Tuning the uniaxial stress of HfTi2CN2 (Imm2) by strain along [100] under uniaxial stress

The question is at which strain along [100] under uniaxial stress the uniaxial stress of HfTi2CN2 (Imm2) reaches 1.920 GPa, within 0.500 GPa. It is answered by calculations with PBEsol in SIESTA. At settings other than -1, -0.5, +0.5 and +1 %, no runs could be done.

The search begins at +1 %, where the result is 4.444 GPa. The current result is too high, and more stretching needs more tensile stress. This fixes the side on which the next setting is chosen. At −0.5 % the calculation gives −2.320 GPa.

A straight line through the last two runs reaches the target at about +0.44 %. The nearest available setting is +0.5 %, which gives 2.264 GPa. With this value the tolerance is met, and the search is complete.